This search looks for the thickness of a hydrogen-capped film with (111) faces at which the ionisation energy of C (diamond) comes to 4.153 eV, within 0.030 eV. Each run uses HSE06 in VASP. The crystal structures were relaxed beforehand with another method, PBEsol. Only the values 4.1, 8.2, 12.3 and 16.4 Å can be sampled in the calculations.

The starting point is 4.1 Å. It gives 4.790 eV.

Run one used the outermost setting, and the value came out too high. The remaining settings are all on one side. The search moved to 12.3 Å. This run gave 4.168 eV.

This meets the target of 4.153 eV within the tolerance. The search ends.